Finding the biaxial strain in the (110) plane at which HfPtGe (half-Heusler) reaches a set volume per atom

Search over biaxial strain in the (110) plane for HfPtGe (half-Heusler). Target volume per atom: 19.34 Å³ within 0.03 Å³. Each run is a PBEsol calculation in VASP 6.6.1. The available settings are -1, 0, +1 and +2 %. No others can be run.

The search starts at 0 %, which gives 18.92 Å³. Current value: too low. Since stretching a crystal usually gives it more volume, the search moves toward +1 %. The run at +1 % gives 19.13 Å³. A straight line through the last two runs reaches the target at about +2.0 %. The nearest available setting is +2 %. It gives 19.33 Å³. This is close enough. The search is complete after three runs.